Which of 10 crystals of two elements has a density of 5.962 g/cm³, within 0.200 g/cm³? To answer this, candidates are calculated one after another using PBE in VASP.

Each candidate's mean atomic mass is known beforehand and is given in the table below.

```
candidate    structure  mean atomic mass (u)
AsSe2         fluorite                  77.6
Pt2Se             Pnnm                 156.4
BeS          rock salt                  20.5
SiAs5            P-43m                  67.1
GaSb3           P4/mmm                 108.8
NbB5            P6/mmm                  24.5
Ge2I       cubic Laves                  90.7
Pd3S2            P-3m1                  76.7
Si2P              Pa-3                  29.0
SiBr5           P6/mmm                  71.3
```

The choice is guided by earlier results for crystals of two elements, in which a higher mean atomic mass usually accompanies a higher density.

1. The first candidate is AsSe2, whose density comes out at 5.416 g/cm³.
2. This is too low, so a crystal with a higher mean atomic mass comes next: Ge2I, whose mean atomic mass is 90.7 u. It gives 6.087 g/cm³.

With this the search is complete after two runs: this is the crystal required.